We want the density of Ba2IrO4 (I4/mmm) at 8.052 g/cm³, within 0.020 g/cm³, and need the biaxial strain in the (001) plane that gets us there. Method: r2SCAN+SOC, program: the unnamed code. The available settings are limited to -1, 0, +1 and +2 %, and the answer must be sought among these.

We started at 0 % and got 8.169 g/cm³. The value so far is too high. Since stretching a crystal usually lowers its density, the next run uses +1 %, which gives 8.058 g/cm³. That is within the tolerance, so the search stops here after two runs.